Goal: a longitudinal speed of sound of 5.15 km/s, to within 0.10 km/s. The candidates are 15 crystals of four elements. SevenNet-l3i5 calculations in SevenNet are run for one at a time. The volume per atom of every candidate is known from earlier calculations. Here they are.

\begin{tabular}{lrr}
\hline
candidate & structure & volume per atom (Å³) \\
\hline
Y6GaInN8 & C2/m & 13.98 \\
AlGa3Pb2O8 & P1 & 15.53 \\
Ca4TeCI2 & C2/m & 30.41 \\
Mg2ZnHgO4 & P4mm & 11.82 \\
Sc2NiGeN4 & P-6m2 & 12.04 \\
TiTaNb2O8 & Pm & 11.90 \\
Zn2GePbO6 & R3 & 11.47 \\
MnCoNi3Pd3 & P-4m2 & 12.97 \\
NbMnInCo & F-43m & 14.76 \\
Y2ZrHfO7 & Imma & 13.40 \\
MgScInC & P-6m2 & 18.90 \\
YScAl2O6 & R3 & 10.90 \\
Ba2NbBiO6 & P4/mmm & 16.39 \\
ZrTiCo2O6 & R3 & 11.27 \\
Nb2VCN2 & I4mm & 10.54 \\
\hline
\end{tabular}

We can use a trend here. Earlier results for crystals of four elements show that the longitudinal speed of sound is mostly lower where the volume per atom is larger. This points to the next candidate. The first candidate is AlGa3Pb2O8. Its longitudinal speed of sound comes out at 4.07 km/s. Too low. We move to a smaller volume per atom and pick Zn2GePbO6 (11.47 Å³). The result is 5.72 km/s. A straight line through the last two results puts the target at a volume per atom of about 12.87 Å³. Of those left, MnCoNi3Pd3 comes nearest, at 12.97 Å³. It gives 5.21 km/s. That is close enough to 5.15 km/s. The search ends after three runs.